This search uses MACE-MPA-0 in MACE to find out at which share of Se replaced by S the mean nearest-neighbour distance of Bi2Te2Se (single layer) comes to 3.047 Å, within 0.002 Å. Runs can be done only at 0, 33.3, 66.7 and 100 %, and at no other settings.

We start at 0 %, which gives 3.079 Å. Run one used an extreme setting, and its value was too high. That leaves settings on one side only, and 33.3 % comes next, giving 3.070 Å. The last step went the right way but not far enough, so the next run goes further, to 66.7 %. It gives 3.058 Å. Drawing a straight line through the last two results puts the target near 97 %. We run the nearest available setting, 100 %, and get 3.048 Å. That is within tolerance of the target, so the search stops here after four runs.